Which of 13 crystals that contain germanium has a minimum direct gap of 2.09 eV, within 0.10 eV? The minimum direct gap is calculated with LDA in FLEUR MaX-R8.1, one candidate at a time. Geometries come from an earlier relaxation with PBEsol.

The table gives the known mean atomic mass of every candidate.

```
candidate              mean atomic mass (u)
GeSn3O8 (C2/m)                        46.40
Ge3SnO8 (Immm)                        38.72
RbGeI3 (R3m)                         107.76
GePbSeS (Pmn2_1)                      97.72
Ge2Pb3Te5 (R-3m)                     140.49
BaGeO3 (R-3m)                         51.59
TiNiGe (half-Heusler)                 59.73
Ge3N4 (Fd-3m)                         39.13
LaTiAlGeO6 (F-43m)                    38.24
Ba2ZrGeO6 (Fm-3m)                     53.45
Cd2GeSnO6 (R3)                        51.22
GeO2 (I4_1/amd)                       34.88
SiGe3O8 (Immm)                        31.16
```

The mean atomic mass serves as a guide here, since earlier results for crystals that contain germanium show that a higher mean atomic mass mostly comes with a smaller minimum direct gap.

First run: GeO2, giving 2.85 eV. The value exceeds the target, so the next candidate has a higher mean atomic mass. TiNiGe, at 59.73 u, gives 1.35 eV. A straight line through the last two results puts the target at a mean atomic mass of about 47.47 u. Nearest among the rest is GeSn3O8 (46.40 u), which gives 0.83 eV. The result for GeSn3O8 moved away from the target, against the rule of thumb, so the mean atomic mass is not all that matters. Since that is too low, LaTiAlGeO6, with a lower mean atomic mass of 38.24 u, is next. Result: 2.62 eV. From the last two results, a linear estimate puts the target near a mean atomic mass of 40.66 u. The next candidate is therefore Ge3N4, with 39.13 u. It gives 2.08 eV. Ge3N4 reaches 2.08 eV, close enough to 2.09 eV, and the search ends after five runs.